Using PBE in GPAW, we search for the pressure that brings the volume per atom of YHF (half-Heusler) to 12.2 Å³, accepting any result within 0.1 Å³. The available settings are 0, 4, 8 and 12 GPa, and any answer must come from this list.

A first run at 0 GPa yields 13.2 Å³. Our current value was too high. Physics helps here: pressure lowers the volume per atom. That fixes the side of the next setting, 4 GPa, and the run there gave 12.7 Å³. The last two runs define a straight line that crosses the target at about 8.0 GPa. At 8 GPa, the closest setting we can use, the result is 12.2 Å³. This result is inside the tolerance, so the search is complete.

The table below lists all runs described above, in the order in which they were made.

| pressure (GPa) | volume per atom (Å³) |
|---|---|
| 0 | 13.2 |
| 4 | 12.7 |
| 8 | 12.2 |